We look for the biaxial strain in the (001) plane that brings the strain normal to the plane of Th2BrN2Cl (P2_1/m) to −0.89 % (tolerance 0.20 %), using PBEsol in the unnamed plane-wave code. Runs are possible only at -3, -1.5, +1.5 and +3 %.

A run at +3 % opens the search with −1.72 %. With the value too low, the search turns to +1.5 %, because a crystal that is stretched in a plane usually gets thinner across it. The run gives −0.92 %. That is within the tolerance. The search ends after two runs.